Which of 15 crystals that contain indium has a minimum direct gap of 3.58 eV, within 0.10 eV? I calculate the minimum direct gap with HSEsol in VASP 6.6.1, one candidate at a time. Before these calculations, I relaxed the crystal structures with PBEsol.

The following list shows the mean atomic mass of all candidates, which is available before the search begins.

\begin{tabular}{lr}
\hline
candidate & mean atomic mass (u) \\
\hline
YSc2In3N6 (P3m1) & 51 \\
AlIn2Cu3O6 (P-3m1) & 45 \\
Y6ScInN8 (C2/m) & 50 \\
GaInCu2S4 (I-4) & 55 \\
InN (zinc blende) & 64 \\
ScGa2In3N6 (Cm) & 51 \\
ScInN2 (P-4m2) & 47 \\
In3As2P (C222\_1) & 88 \\
GaIn2P3 (P3m1) & 65 \\
Sc2GaInO6 (Cm) & 37 \\
LuScInN3 (I4mm) & 63 \\
CrIn6O12 (R-3) & 49 \\
AlInSbP (Pmm2) & 74 \\
GaIn2BN4 (Pm) & 46 \\
Al6InSb5As2 (Imm2) & 74 \\
\hline
\end{tabular}

Within crystals that contain indium, the earlier data show that a higher mean atomic mass usually means a smaller minimum direct gap. This guides which crystal I look at next.

I start with InN, whose minimum direct gap comes out as 0.48 eV.

Since the value is too low, I choose a crystal with a lower mean atomic mass, namely Sc2GaInO6 at 37 u. Its result is 4.41 eV.

From the last two results, a straight line suggests a mean atomic mass near 43 u. I take AlIn2Cu3O6, the nearest of those left at 45 u, and obtain 2.90 eV.

The search ends without a match. The rule that guided it, together with the results so far, places the wanted mean atomic mass between 37 u and 45 u, and I have no untried candidate in that interval. Of the crystals I computed, AlIn2Cu3O6 came closest at 2.90 eV.